The effective electron mass of crystals that contain oxygen and the search for a given value

Using PBEsol+U in VASP, I calculated the effective electron mass for one candidate at a time, to find which of 10 crystals that contain oxygen reaches 0.462 mₑ within 0.030 mₑ. All structures had first been relaxed with PBE, and the calculations were made on those.

The following table gives the minimum direct gap of the candidates, taken from earlier calculations.

```
candidate	structure	minimum direct gap (eV)
TiSnPb2O6	R3m	2.56
BaSrHfSnO6	Pmmm	3.16
Sc2AlGaO6	R3	4.45
BaZr2PbO6	Amm2	3.74
Mg2HfTiO6	P4/mmm	1.02
CdTiO3	R-3	3.07
HfSiO4	C2	4.83
SiGeO4	C2	4.29
BaHf2PbO6	Amm2	3.78
Zr2HfSnO8	Pmm2	2.35
```

The search was guided by a trend seen in earlier results for crystals that contain oxygen, namely that a larger minimum direct gap mostly comes with a larger effective electron mass. For BaHf2PbO6, the first candidate, the result was 0.982 mₑ. That is too high, so I took a crystal with a smaller minimum direct gap next: Zr2HfSnO8, with a minimum direct gap of 2.35 eV. It gave 0.451 mₑ. The search can stop here, as this crystal matches the target value, 0.462 mₑ.